### Search among crystals of space group Cm for a set minimum optical phonon frequency

Question: which of 14 crystals of space group Cm has a minimum optical phonon frequency of 117.7 cm⁻¹, within 2.0 cm⁻¹? The minimum optical phonon frequency is calculated for one candidate at a time, with PET-OMat-S+D3(BJ) in UPET 0.3.1. The mean atomic mass, already known, is listed for each candidate:

```json
[
  {"candidate": "In3Sb3Te5Se4", "mean atomic mass (u)": 110.9},
  {"candidate": "Ga2In4TeSe5", "mean atomic mass (u)": 93.4},
  {"candidate": "Ti2TaVO8", "mean atomic mass (u)": 38.0},
  {"candidate": "AsPTeSe2", "mean atomic mass (u)": 78.3},
  {"candidate": "Hf2Sn2Se5S3", "mean atomic mass (u)": 90.5},
  {"candidate": "Y2VAlO7", "mean atomic mass (u)": 33.4},
  {"candidate": "HfSn2SeS5", "mean atomic mass (u)": 72.8},
  {"candidate": "ZnAlCuSe3", "mean atomic mass (u)": 65.5},
  {"candidate": "AlB5PN5", "mean atomic mass (u)": 15.2},
  {"candidate": "Sc2Sb2Te3S3", "mean atomic mass (u)": 81.2},
  {"candidate": "TiPtSnSe6", "mean atomic mass (u)": 92.8},
  {"candidate": "ZnInCuSe3", "mean atomic mass (u)": 80.1},
  {"candidate": "ZnGaCuSe3", "mean atomic mass (u)": 72.6},
  {"candidate": "As4P3I3", "mean atomic mass (u)": 77.3}
]
```

Choice of candidate uses a trend from earlier results: among crystals of space group Cm, those with a higher mean atomic mass mostly have a lower minimum optical phonon frequency.

Starting with In3Sb3Te5Se4, the minimum optical phonon frequency comes out at 39.0 cm⁻¹.

The result lies below the target. The next candidate therefore has a lower mean atomic mass: Y2VAlO7, at 33.4 u, which gives 117.2 cm⁻¹.

Done after two runs. Y2VAlO7 gives 117.2 cm⁻¹, close enough to 117.7 cm⁻¹.